**MgSnS2 (P4mm): the pressure required for a specified band gap**

To locate the pressure giving a band gap of 0.140 eV (within 0.050 eV) for MgSnS2 (P4mm), a series of rev-vdW-DF2 calculations was run in VASP 6.6.1. The grid of settings comprised 0, 1, 2 and 4 GPa only.

The initial setting was 2 GPa, giving 0.226 eV. A second run was needed to determine the direction, because the value was too high. At 4 GPa it gave 0.000 eV. Although the target of 0.140 eV fell between the results of the adjacent settings 2 GPa and 4 GPa, neither was within the tolerance. The nearest result was 0.226 eV, obtained with 2 GPa. Interpolating linearly gave an estimate of about 2.8 GPa for the target.